This workflow looks for the biaxial strain in the (0001) plane that brings the band gap of Li2HCl (R-3m) to 3.81 eV, with a tolerance of 0.01 eV. The calculations use PBEsol in GPAW. Calculations are possible at 0, +1, +2 and +3 %. Settings in between these values are not covered.

A first run is made at 0 %. It gives 3.88 eV.

With the first run at the edge of the available settings already too high, the search can only continue in one direction. It proceeds to +1 %, where the result is 3.85 eV.

The last two results define a straight line that reaches the target at about +2.3 %. Since the closest setting available is +2 %, the next run uses it and gives 3.81 eV.

The search is complete after three runs, because this value is within the tolerance.